# Finding the biaxial strain in the (100) plane that gives ZrTiSe2S2 (Pm) a chosen density

This section searches for the biaxial strain in the (100) plane that gives ZrTiSe2S2 (Pm) a density of 4.57 g/cm³, within 0.01 g/cm³, using PBE+D3(BJ) in GPAW. The workflow can run calculations only at -1.2, 0, +1.2 and +2.4 %.

The first run, at +1.2 %, gives 4.65 g/cm³.

The current value is too high. Since stretching a crystal usually lowers its density, the next setting has to lie on the side that corrects this, which is +2.4 %. It gives 4.57 g/cm³.

With that, the target is reached within the tolerance and the workflow stops.